**Crystals that contain boron: selection by formation energy**

Which of 14 crystals that contain boron has a formation energy of −0.4218 eV/atom, within 0.0900 eV/atom? To answer this, the formation energy is computed with PBE, using CP2K 2026.2, for one candidate at a time. The table below lists the volume per atom of each candidate, taken from earlier calculations.

| candidate | structure | volume per atom (Å³) |
|---|---|---|
| Al3B5As8 | Pm | 17.41 |
| InBSbAs | Pmm2 | 23.83 |
| LuB2 | P6/mmm | 11.18 |
| Al2B2SbN3 | Amm2 | 14.66 |
| Al2InBN4 | P-42m | 10.51 |
| Ta2Nb2WB5 | R-3m | 11.95 |
| Ca3BPO3 | P6_3/mmc | 16.88 |
| MgB2 | P6/mmm | 9.80 |
| InBSb2 | R3m | 27.10 |
| ZrVB2 | P4/mmm | 12.34 |
| Al2B3Sb5 | C2 | 22.75 |
| GaBO3 | R-3c | 9.02 |
| Sc3PbB | Pm-3m | 20.54 |
| InBAs2 | R3m | 21.48 |

The choice is guided by earlier results for crystals that contain boron, in which a larger volume per atom was mostly accompanied by a higher formation energy.

The first candidate is InBSb2, whose formation energy comes out as 0.4403 eV/atom. Since the result is above the target, a crystal with a smaller volume per atom is chosen next. This is Sc3PbB, whose volume per atom is 20.54 Å³, and its result is −0.5462 eV/atom. A straight line through the last two results places the target at a volume per atom of about 21.37 Å³. Of the remaining candidates, InBAs2 comes nearest, with 21.48 Å³, and it gives 0.2699 eV/atom. The interval from 20.54 Å³ to 21.48 Å³ is where, according to the results and the guiding rule, the volume per atom of the wanted crystal should lie. None of the candidates not yet computed falls inside it, and the search therefore ended without a result. Its closest approach was Sc3PbB, at −0.5462 eV/atom.